Our goal here: a pressure of -1.1 GPa for Mg2Ge (antifluorite), within 0.1 GPa, by choosing the right biaxial strain in the plane normal to [111]. All runs are done with PBEsol in the unnamed plane-wave code. The settings we are able to run are -2.5, -2.08, -1.67, -0.83, -0.42, +0.42, +0.83, +1.25, +1.67, +2.08 and +2.5 %, and no others.

Our starting point is -0.42 %, with a result of 0.3 GPa. It helps to remember that stretching a crystal lowers the pressure in it. Our value is too high, so +1.67 % is the next setting on the right side, and it gives -1.3 GPa.

A linear estimate from the last two runs points to about +1.41 %. We take +1.25 %, the closest available setting, and get -1.0 GPa. That falls within the tolerance, so the search is finished.